In this part we want to find which of 11 crystals that contain barium has an elastic constant C11 of 300.3 GPa, within 8.0 GPa. The elastic constant C11 is calculated for one candidate at a time with MACE-MPA-0 in MACE.

The table below lists the formation energy of each candidate, taken from earlier calculations.

```json
[
  {"candidate": "Ba4AlGa3Si4H4", "structure": "P3m1", "formation energy (eV/atom)": -0.457},
  {"candidate": "BaZrHfSnO6", "structure": "R3m", "formation energy (eV/atom)": -3.040},
  {"candidate": "BaSiO3", "structure": "cubic perovskite", "formation energy (eV/atom)": -2.581},
  {"candidate": "Ba3Te2Se", "structure": "P-6m2", "formation energy (eV/atom)": -1.834},
  {"candidate": "Ba2PdPbO4", "structure": "I4/mmm", "formation energy (eV/atom)": -1.754},
  {"candidate": "Ba3Hf2TaO9", "structure": "P4/mmm", "formation energy (eV/atom)": -3.357},
  {"candidate": "BaEuTi2O6", "structure": "P4/mmm", "formation energy (eV/atom)": -3.262},
  {"candidate": "Ba2NbAlO6", "structure": "P4/mmm", "formation energy (eV/atom)": -2.963},
  {"candidate": "Ba2TaInO6", "structure": "P4/mmm", "formation energy (eV/atom)": -2.761},
  {"candidate": "Ba2SrRu3O9", "structure": "P4/mmm", "formation energy (eV/atom)": -1.871},
  {"candidate": "BaSc2B2O7", "structure": "R32", "formation energy (eV/atom)": -3.129}
]
```

For crystals that contain barium, a higher formation energy usually goes along with a lower elastic constant C11, based on earlier results. This helped us choose the next candidate. First we calculated Ba2SrRu3O9: 223.5 GPa. The result is too low. BaSiO3, with a formation energy of -2.581 eV/atom, is a candidate with a lower formation energy, and it gives 226.0 GPa. The value is below the target, so we picked Ba3Hf2TaO9, which has a lower formation energy (-3.357 eV/atom). Its result is 299.4 GPa. Since this is within the tolerance of the target, we can stop here.